We look for the pressure at which FeWSeS3 (P3m1) has a lattice parameter c of 11.65 Å, within 0.01 Å, using rev-vdW-DF2 calculations in VASP. Calculations are available only at the following settings: 0, 0.5, 1 and 1.5 GPa.

We start at 0 GPa and obtain 11.74 Å. The value so far is too high. Since pressure usually shortens the lattice parameters, the next run moves to 0.5 GPa, which gives 11.64 Å.

The search is complete, since the result now meets the target of 11.65 Å within the tolerance. It used two runs. Exactly 11.65 Å would follow at about 0.450 GPa, interpolated between the runs.